# Tuning the mean nearest-neighbour distance of CaTe (rock salt) through the pressure

Using UPET at the PET-MAD-S 1.6 level, I search for the pressure that brings the mean nearest-neighbour distance of CaTe (rock salt) to 3.03 Å, with a tolerance of 0.01 Å. For this question I was limited to 0, 2, 4, 6 and 8 GPa.

I begin at 6 GPa, where I find 3.06 Å. At this point my result was too high. It is known that pressure usually brings the atoms closer together, so the next setting I chose was 8 GPa, and it yielded 3.03 Å. This is close enough to 3.03 Å to meet the tolerance, and I stopped there.